## Finding the pressure at which CuAgPdSn (R3m) reaches a target lattice parameter c

At what pressure does CuAgPdSn (R3m) reach a lattice parameter c of 21.82 Å, within 0.03 Å? Calculations with PET-OMAD-S in UPET 0.3.1 can answer that, as follows. Of all the settings one might want, only 0, 3, 6, 9 and 12 GPa can actually be computed.

A first run at 0 GPa comes out at 22.08 Å. The value so far is too high. Since pressure usually shortens the lattice parameters, the next setting to try is 6 GPa, which gives 21.72 Å. Fitting a straight line to the last two runs gives roughly 4.3 GPa. Taking the nearest available setting, 3 GPa, the result is 21.89 Å. Between the neighbouring settings 3 GPa and 6 GPa the result passes through 21.82 Å, but neither run lands within tolerance, so no setting qualifies. The nearest is 3 GPa, giving 21.89 Å. A linear estimate between the two places the target near 4.2 GPa.